The search covers 12 crystals that contain sulfur, with a maximum zone-centre phonon frequency without LO shift of 364.1 cm⁻¹, within 10.0 cm⁻¹, as the aim. One candidate at a time is calculated with PET-OMAD-S in UPET. Already known for each candidate is the mean atomic mass, listed as follows.

| candidate | structure | mean atomic mass (u) |
|---|---|---|
| GaCu2BS4 | I-4 | 42.0 |
| Nb2S5 | I4/mmm | 49.4 |
| Mg6TeSe3S2 | C2 | 47.9 |
| Zn2BeS3 | P3m1 | 39.3 |
| GaTlS2 | I4/mcm | 84.6 |
| Pb2SeS | C2/m | 131.4 |
| NaBiS2 | P-6m2 | 74.0 |
| MgPb2SeS2 | I4/mmm | 97.0 |
| Zn3Be2TeS4 | R3m | 47.0 |
| CuAgAs2S2 | Pmc2_1 | 64.2 |
| BePb3SeS3 | R3m | 100.7 |
| InCdPS | R3m | 72.6 |

In crystals that contain sulfur, as earlier results show, the maximum zone-centre phonon frequency without LO shift mostly falls as the mean atomic mass rises, being lower where the mean atomic mass is higher, and the choice follows this.

For Nb2S5, the first candidate, the maximum zone-centre phonon frequency without LO shift comes out as 498.8 cm⁻¹.

Since the result lies above the target, the next candidate should have a higher mean atomic mass. The choice is NaBiS2 (74.0 u), giving 342.2 cm⁻¹.

A linear estimate from the last two results places the target near a mean atomic mass of 70.6 u. The closest remaining candidate is InCdPS (72.6 u), which gives 312.4 cm⁻¹.

Contrary to the rule of thumb, InCdPS lies further from the target, which shows that the mean atomic mass does not decide alone. The search continues. Since the result is too low, CuAgAs2S2 is taken next, with its lower mean atomic mass of 64.2 u. It gives 365.1 cm⁻¹.

This crystal is therefore the one sought, found after four runs.